Which of 12 crystals of space group R-3m has a c-axis phonon-limited resistivity at 300 K of 15.1 μΩ cm, within 1.0 μΩ cm? We answer this by calculating candidates one by one with PBEsol in the unnamed plane-wave code. The following table gives the Drude plasma energy of the candidates, as found in earlier calculations.

```
candidate	Drude plasma energy (eV)
Hf3C2	3.4
Sc2AsTe	3.9
CuPt	7.1
ZrVC2	4.5
CuAgSn	6.5
Ti2AsC	4.4
Sc	3.4
Li3Ga2	5.7
ScZrN2	6.6
Mg2Ni3B	4.0
SrSi2	2.3
Hf2BC	5.7
```

The choice is guided by a trend seen in earlier results for crystals of space group R-3m: a higher Drude plasma energy mostly comes with a lower c-axis phonon-limited resistivity at 300 K.

A first calculation for ZrVC2 yields a c-axis phonon-limited resistivity at 300 K of 27.7 μΩ cm. Since the result is too high, we move to Hf2BC, whose Drude plasma energy of 5.7 eV is higher. Its result is 15.4 μΩ cm. It matches the target of 15.1 μΩ cm, and the search stops with this crystal.